This experiment determines, with SevenNet-l3i5 in SevenNet, the pressure at which HfNb3O8 (Immm) has a density within 0.02 g/cm³ of 6.69 g/cm³. No setting other than 0, 3, 6 and 12 GPa can be used in the runs.

An initial run at 0 GPa returns 6.52 g/cm³. At this stage the result is too low, and pressure raises the density. Setting 6 GPa is therefore run next. It gives 6.68 g/cm³. The value is within the tolerance, which ends the search after two runs.